Runs with rev-vdW-DF2 in VASP were used to locate the strain along [11-20] under uniaxial stress at which the mean nearest-neighbour distance of GeBi2Sb2Te7 (P-3m1) equals 3.0572 Å to within 0.0010 Å. Only -2.25, -1.5, -0.75 and 0 % are available as settings for the runs.

Starting at -0.75 %, the result is 3.0552 Å. So far the value is too low. The next setting follows from the fact that stretching a crystal usually moves its atoms apart, which points to 0 %. Its result is 3.0604 Å. Neither -0.75 % nor 0 % gets within the tolerance of the target value 3.0572 Å, although the target lies between their results and no setting lies between them. -0.75 % is nearer, at 3.0552 Å. Linear interpolation between the two gives about -0.46 %.